**Searching selenium-doped crystals that contain tellurium for a given gap between filled and empty levels**

A gap between filled and empty levels of 0.7 eV, to within 0.1 eV, is wanted from among 12 selenium-doped crystals that contain tellurium. The gap between filled and empty levels is worked out in VASP with rev-vdW-DF2, one crystal at a time.

The change in volume per atom of every candidate is already known from earlier calculations. The values are these.

```
candidate	crystal structure	defect	change in volume (%)
GeSb2Te4	R3m	Se-doped, cell of 28 atoms	-0.9
WMoTe2S2	P-6m2	Se-doped, cell of 24 atoms	0.9
Mo4Te5S3	Cm	Se-doped, cell of 24 atoms	0.8
WMoTe3S	P3m1	Se-doped, cell of 24 atoms	-1.0
WTe2	P6_3/mmc	Se-doped, cell of 24 atoms	-1.1
GeBiSbTe4	R3m	Se-doped, cell of 28 atoms	-0.9
Mo2TeS3	P3m1	Se-doped, cell of 24 atoms	-1.1
SnSb2Te2S2	R3m	Se-doped, cell of 28 atoms	-0.9
WMoTe4	P-6m2	Se-doped, cell of 24 atoms	-1.2
WMoTeS3	P3m1	Se-doped, cell of 24 atoms	1.1
MoTeS	P-6m2	Se-doped, cell of 24 atoms	0.9
GeBi3SbTe7	P3m1	Se-doped, cell of 36 atoms	-0.8
```

Earlier results for selenium-doped crystals that contain tellurium show that those with a larger change in volume per atom mostly have a smaller gap between filled and empty levels. This guides the choice here, though the rule is drawn from selenium-doped crystals that contain tellurium only.

1. The first candidate is Se-doped GeSb2Te4, with a gap between filled and empty levels of 0.2 eV.
2. The result falls short. Choosing a smaller change in volume per atom leads to Se-doped WMoTe4 (-1.2 %), which gives 0.7 eV.

Se-doped WMoTe4 gives 0.7 eV, close enough to 0.7 eV, after two runs in all.